Calculations with LAK, carried out in VASP 6.6.1, are used to find the biaxial strain in the (001) plane that brings the band gap of ScN (rock salt) to 0.492 eV, within 0.005 eV. Runs exist for 0, +1.2, +2.4 and +3.6 % only.

The first run, at +2.4 %, gives 0.529 eV. Too high, and with only one point the trend is unknown. A run at +3.6 % gives 0.490 eV. That result meets the target of 0.492 eV within the tolerance, so no further runs are needed. By interpolation, the setting for exactly 0.492 eV is about +3.54 %.